Question: at which strain along [110] under uniaxial stress does the minimum direct gap of WO3 (ReO3 type) reach 3.04 eV, within 0.01 eV? Calculations with B3LYP in VASP are used to answer it. The structures used here come from a prior relaxation with PBE. Only the settings -3, -2, -1 and 0 % are accessible to the calculations.

Starting point: 0 %, with a result of 3.08 eV. Because the starting setting lies at the edge of the range and its result is too high, the remaining settings all lie on one side. Of these, -2 % is run next and yields 2.98 eV. The last two runs define a straight line that meets the target at about -0.8 %. At -1 %, the nearest setting available, the result is 3.04 eV. That lies within the tolerance, so no further run is needed. Total: three runs.

The table that follows summarizes every run, in the order in which it was made.

```
strain (%)  minimum direct gap (eV)
0                              3.08
-2                             2.98
-1                             3.04
```